# Adjustment of biaxial strain in the (0001) plane to meet a strain normal to the plane specification for Si3SnO8 (P3)

This memo reports a search for the biaxial strain in the (0001) plane at which Si3SnO8 (P3) has a strain normal to the plane of 0.744 %, to within 0.100 %. All runs use rigid-ion Morse in LAMMPS. Only the following settings can be checked: -3, -1.5, +1.5 and +3 %.

A first calculation at +3 % returns -1.345 %. At this stage the value is too low. Given that a crystal that is stretched in a plane usually gets thinner across it, +1.5 % is the setting to try. It returns -0.709 %. On a linear estimate the target lies at about -1.9 %. Running at the nearest available setting, -1.5 %, yields 0.740 %. That is within tolerance of the target, so the search stops here.